The task was to set the biaxial strain in the (100) plane so that Mo4Te3SeS4 (Cm) had an in-plane stress of 1.698 GPa, within 0.400 GPa. Calculations with PBE+D3(BJ) in VASP answered it. The available settings were -1.6, -0.8, +0.8 and +1.6 %. No others could be used.

We started at +1.6 %. The result was 3.318 GPa. More stretching needs more tensile stress. The value so far was too high, so this fixed the side to search. We ran +0.8 % and obtained 1.722 GPa. That met the tolerance. The search was over after two runs.